The task: find the biaxial strain in the (0001) plane at which BaAlGeH (P3m1) has a volume per atom of 20.90 Å³, within 0.05 Å³. We calculate with PBEsol in VASP. We treat the settings as a discrete list: -2, -1, 0, +1 and +2 %. A run at any value outside this list is not possible.

A first calculation at 0 % gives 20.64 Å³. The last value is too low, and stretching a crystal usually gives it more volume. So we step to +1 %, where the calculation returns 20.88 Å³. With this value inside the tolerance, the search is complete after two runs.